Which of 11 point defects in crystals that contain thallium has a defect formation energy of 3.581 eV, within 0.100 eV? The defect formation energy is calculated with r2SCAN in the unnamed code, one candidate at a time. From earlier calculations, the candidates have the following values of outward shift of the neighbours.

\begin{tabular}{lrrr}
\hline
candidate & crystal structure & defect & mean outward shift of neighbours (Å) \\
\hline
Tl3AsSe3 & R3m & Se-on-As antisite, cell of 28 atoms & 0.137 \\
TlPd3 & I4/mmm & Tl-on-Pd antisite (site 3 of 3), cell of 32 atoms & 0.039 \\
Cr2Tl & I4/mmm & Tl vacancy, cell of 26 atoms & -0.039 \\
TlCu2Te2 & I4/mmm & Cu vacancy, cell of 24 atoms & -0.030 \\
LuTlSe2 & R-3m & Se vacancy, cell of 27 atoms & 0.155 \\
Tl2Au & I4/mcm & Au vacancy, cell of 23 atoms & -0.085 \\
Tl2HgSiTe4 & I-42m & Hg vacancy, cell of 31 atoms & -0.003 \\
Tl2O & – & O vacancy, sheet, cell of 35 atoms & -0.015 \\
Tl3SbS3 & R3m & Sb vacancy, cell of 27 atoms & 1.076 \\
RbTlTe & Pnma & Tl-on-Rb antisite, cell of 24 atoms & -0.054 \\
Y2InTl5 & I4/mmm & Tl vacancy (next to 2 In, 6 Tl and 4 Y), cell of 31 atoms & -0.069 \\
\hline
\end{tabular}

Earlier results for point defects in crystals that contain thallium show that those with a larger outward shift of the neighbours mostly have a higher defect formation energy. This guides the choice of candidates. The first candidate is the Au vacancy in Tl2Au, whose defect formation energy comes out as 0.233 eV. The result falls short of the target, so the search turns to a larger outward shift of the neighbours. With the Sb vacancy in Tl3SbS3, whose outward shift of the neighbours is 1.076 Å, the value is 3.566 eV. This lies within the tolerance of the target, and the crystal is the one looked for. The search ends after two runs.